Which of 13 crystals of three elements attains a Young's modulus of 248.7 GPa, within a tolerance of 10.0 GPa? Candidates are calculated in turn, at the PET-MAD-S 1.6 level in UPET 0.3.1.

From earlier work, the mean nearest-neighbour distance is available for each of the candidates, and is collected in the following table.

\begin{tabular}{lr}
\hline
candidate & mean nearest-neighbour distance (Å) \\
\hline
YGaN2 (R-3m) & 2.255 \\
InAuSe2 (P3m1) & 2.572 \\
LiCuCl2 (P4/mmm) & 2.545 \\
MgHgSe2 (P-6m2) & 2.621 \\
Al4Bi3As (P-4m2) & 2.665 \\
WMo3N4 (Fmm2) & 2.168 \\
YInN2 (P4/mmm) & 2.394 \\
SnSiO4 (Cmmm) & 1.835 \\
Al3GaSb4 (P-43m) & 2.673 \\
In5Ag4Sn3 (Cm) & 2.929 \\
TiRu2Mo (P4/mmm) & 2.644 \\
ReWS6 (P4/mmm) & 2.320 \\
TiPtMo2 (P4\_2/mmc) & 2.548 \\
\hline
\end{tabular}

Among crystals of three elements, a larger mean nearest-neighbour distance has generally gone together with a lower Young's modulus in earlier results. The search makes use of this.

For LiCuCl2, the first crystal calculated, the Young's modulus is 46.7 GPa. As the result falls short of the target, the next candidate should have a smaller mean nearest-neighbour distance. WMo3N4, with 2.168 Å, yields 308.8 GPa. Of the candidates not yet calculated, YGaN2, with a mean nearest-neighbour distance of 2.255 Å, lies nearest to the linear estimate of 2.254 Å. It gives 162.7 GPa. After three runs, the search ends without a match. The rule that guided it, together with the values obtained, points to a mean nearest-neighbour distance between 2.168 Å and 2.255 Å for a target of 248.7 GPa, but no candidate left untried lies in that range. Of the crystals computed, WMo3N4 came closest, with 308.8 GPa.